Finding the shear strain between [001] and [010] that gives TaNbAsP (Imm2) a target mean nearest-neighbour distance

Goal of this workflow: a mean nearest-neighbour distance of 2.529 Å (within 0.001 Å) for TaNbAsP (Imm2), reached by adjusting the shear strain between [001] and [010]. Each run is a PBEsol calculation in GPAW. The set of settings that can be run is fixed to 0, +2.25, +4.5 and +6.75 %.

Running at 0 % first, we obtain 2.538 Å. With the first run at the end of the range already too high, every remaining candidate lies on one side. The workflow picks +2.25 % and obtains 2.536 Å. The last step went the right way but not far enough, so we go further, to +4.5 %. It gives 2.533 Å. Drawing a straight line through the last two points puts the target near +7.5 %. We run at +6.75 %, the closest setting we can use, and get 2.529 Å. Since the value is within the tolerance, the workflow stops at this point.